The target is a lattice parameter c of 9.19 Å for Ti3SbO2 (P-3m1), to within 0.01 Å. The setting varied is pressure, and each run uses r2SCAN in the unnamed code. Of all possible settings, only 0, 3, 6, 9 and 12 GPa are covered by calculations.

A first calculation at 0 GPa returns 9.37 Å.

It is known that pressure usually shortens the lattice parameters. With the current value too high, the next run uses 3 GPa and yields 9.32 Å.

On a straight line through the previous two results the target falls at about 10.8 GPa. Running at 12 GPa, the nearest setting, gives 9.19 Å.

Here the result is close enough to 9.19 Å to fall within the tolerance, which ends the search.